**Search over biaxial strain in the (001) plane for the target volume per atom of Fe2Ni3Pt3 (P4mm)**

The task is to determine the biaxial strain in the (001) plane that brings the volume per atom of Fe2Ni3Pt3 (P4mm) to 13.04 Å³ within 0.03 Å³. All runs use PET-OMat-S in UPET. Only the settings -2, -1, 0, +1 and +2 % can be run.

At +1 %, the first result is 13.13 Å³. Stretching a crystal usually gives it more volume. With the value too high, this points to 0 % as the next setting. Result: 13.03 Å³. This is within tolerance of the target, and the search ends.